Calculations with rigid-ion Morse in LAMMPS 22 Jul 2025 determine at which pressure the density of BaSrTi2O6 (Fm-3m) comes to 5.71 g/cm³ within 0.01 g/cm³. The available settings are limited to 0, 2.5, 5 and 7.5 GPa.

The first run, at 0 GPa, gives 5.55 g/cm³. We know that pressure raises the density. As the present value is too low, the search continues with 5 GPa and obtains 5.71 g/cm³. This satisfies the tolerance, and the search concludes.